**Search over thickness of a film with (10-10) faces for a target mean nearest-neighbour distance of CdS (wurtzite)**

For CdS (wurtzite), the thickness of a film with (10-10) faces is varied until the mean nearest-neighbour distance is within 0.0020 Å of 2.4472 Å. All runs use PBEsol in the unnamed code. Runs exist for 3.6, 7.1, 10.7 and 14.3 Å only. Other settings are not covered.

A first calculation at 14.3 Å gives 2.4794 Å. 7.1 Å is run second. The first run used an extreme setting and gave too high a value, which leaves only settings on one side. The value for 7.1 Å is 2.4471 Å. This value meets the target within the tolerance, and the search is finished after two runs.